## The biaxial strain in the (0001) plane required for a set density in Ca6MgTl (R-3m)

We seek the biaxial strain in the (0001) plane at which Ca6MgTl (R-3m) has a density of 2.744 g/cm³, to within 0.010 g/cm³. The density is calculated with r2SCAN using VASP. Consider only -3, -1.5, 0, +1.5 and +3 %, since runs at any other setting are not possible here.

At -3 %, the calculation yields 2.968 g/cm³.
The value so far is too high. Since stretching a crystal usually lowers its density, the next setting is 0 %. It gives 2.822 g/cm³.
A linear estimate based on the last two runs gives about +1.6 %. At +1.5 %, the nearest available setting, the result is 2.748 g/cm³.
This meets the target of 2.744 g/cm³ within the tolerance. The search ends after three runs.